The task is to find the biaxial strain in the (010) plane at which Co7PtSiGe7 (Cm) has a volume per atom of 12.932 Å³, allowing a deviation of 0.010 Å³. To do so, we perform calculations with PBEsol in the unnamed plane-wave code. In the present case, a calculation can be run at -3, -2, -1 and 0 % only.

The first run, at 0 %, gives 12.966 Å³. The value so far is too high. We know that stretching a crystal usually gives it more volume, so the next setting to try is −2 %. It gives 12.878 Å³. A linear estimate from the last two runs places the target near −0.8 %. The closest setting we can use is −1 %, and there the result is 12.913 Å³. No available setting gives a result within the tolerance. The neighbouring settings −1 % and 0 % give results on either side of the target of 12.932 Å³, yet both miss it. Of these, −1 % comes closest, with 12.913 Å³. Interpolating linearly between them, we would expect the target at about −0.6 %.